Search among films with (11-20) faces for a crystal with a prescribed surface energy

The question addressed was which of 13 films with (11-20) faces attains a surface energy of 1.846 J/m², within 0.080 J/m². The surface energy was calculated successively for single candidates, using PBE with VASP 6.6.1.

From earlier calculations, the following values of mean nearest-neighbour distance are available for the candidates.

| candidate | crystal structure | film | mean nearest-neighbour distance (Å) |
|---|---|---|---|
| NaYS2(11-20) | R-3m | 4.0 Å | 2.615 |
| CoNiPd(11-20) | P3m1 | 3.9 Å | 2.404 |
| CoPt(11-20) | R-3m | 4.1 Å | 2.504 |
| HgSe(11-20) | wurtzite | 4.4 Å | 2.593 |
| TaSiC2(11-20) | P6_3mc | 4.8 Å | 1.884 |
| TlSbTe2(11-20) | R-3m | 6.7 Å | 3.133 |
| TiMoCS(11-20) | P-6m2 | 4.8 Å | 2.155 |
| Ni(11-20) | hcp | 5.0 Å | 2.403 |
| Hg2TeSe(11-20) | P3m1 | 4.6 Å | 2.653 |
| Cd2SeS(11-20) | R-3m | 7.9 Å | 2.595 |
| Al2SbP(11-20) | R3m | 8.3 Å | 2.441 |
| Pd2BiSb(11-20) | P-6m2 | 6.3 Å | 2.705 |
| Mg2ZnTe2S(11-20) | P3m1 | 4.3 Å | 2.514 |

Since, for films with (11-20) faces, a larger mean nearest-neighbour distance has mostly been accompanied by a lower surface energy in earlier results, candidates are chosen with this in view.

Cd2SeS(11-20) was calculated first, yielding a surface energy of 0.418 J/m². Since the last result was too low, a candidate with a smaller mean nearest-neighbour distance was taken. For TaSiC2(11-20) (1.884 Å), 1.795 J/m² was obtained. This crystal meets the tolerance and is recorded as the result of the search, which required two runs.